The question: which of 11 crystals that contain rhenium has a formation energy of -0.56 eV/atom, within 0.02 eV/atom? The formation energy is calculated with PBE+D3(BJ) in VASP, one candidate at a time.

Previous calculations already give one property for each candidate. That property is the volume per atom. The table shows it.

```
candidate          volume per atom (Å³)
VReSe2S2 (P3m1)                  17.425
ReW2MoSeS7 (Pm)                  17.559
ReWTe3Se (Pm)                    23.395
Re4TeSe3S4 (P3m1)                18.702
ReMoS4 (P-6m2)                   16.998
ReMoTeSeS2 (Pm)                  19.059
ReWSnSe6 (Cm)                    21.402
Re2Se3S (P-6m2)                  18.353
ReWS4 (R3m)                      17.269
Re2W2Se5S3 (P3m1)                18.610
NbReW2S8 (P3m1)                  17.564
```

Among crystals that contain rhenium, a larger volume per atom mostly goes with a higher formation energy. Earlier results show this. It guides which candidate to try next.

First candidate: ReWSnSe6, with a formation energy of -0.21 eV/atom.

Too high. The next choice is Re4TeSe3S4, whose volume per atom is smaller, at 18.702 Å³. Its result is -0.19 eV/atom.

This goes against the rule of thumb: Re4TeSe3S4 lies further from the target. The volume per atom alone does not decide the outcome. We go on. We are above the target. We pick a crystal with a smaller volume per atom. That is ReMoS4, with 16.998 Å³, and it gives -0.69 eV/atom.

Linear estimate from the last two results: volume per atom about 17.441 Å³. Closest remaining candidate VReSe2S2 (17.425 Å³) gives -0.56 eV/atom.

This is the crystal we were looking for. Its result matches the target, -0.56 eV/atom.